Which strain along [100] under uniaxial stress gives ZrTaW2Si8 (C222) a volume per atom of 14.24 Å³? We accept results within 0.01 Å³. The calculations use VASP 6.6.1 with PBEsol. We can only run the calculation at -3, -2, -1 and 0 %. No other settings are available.

Our first calculation is at 0 %. It yields 14.32 Å³. The last run gives a value that is too high. The next setting follows from the fact that stretching a crystal usually gives it more volume. It is -1 %, and it gives 14.24 Å³. This is close enough to 14.24 Å³. The search ends after two runs.